# Picking one of the crystals of space group P4/mcc by its formation energy

Which of 9 crystals of space group P4/mcc has a formation energy of -2.4489 eV/atom, within 0.1000 eV/atom? We calculate the formation energy with PBE in CP2K, one candidate at a time. The table below gives the volume per atom for each candidate, taken from earlier calculations.

\begin{tabular}{lr}
\hline
candidate & volume per atom (Å³) \\
\hline
Sr2TiIrO6 & 12.422 \\
Sr2MgWO6 & 13.034 \\
NbTe4 & 31.107 \\
Sr2ZrTiO6 & 13.363 \\
SbTe4 & 34.605 \\
TaTe4 & 31.093 \\
Nb4CoP & 15.822 \\
Sr2TiRuO6 & 12.362 \\
CoW4P & 14.078 \\
\hline
\end{tabular}

When choosing among crystals of space group P4/mcc, it helps that a larger volume per atom has mostly gone with a higher formation energy in earlier results for such crystals. We let this guide the search.

Starting with CoW4P, we find a formation energy of -0.0999 eV/atom. Too high. The next candidate should have a smaller volume per atom, so we pick Sr2TiRuO6, with 12.362 Å³, and get -2.4834 eV/atom. This is the crystal we were looking for.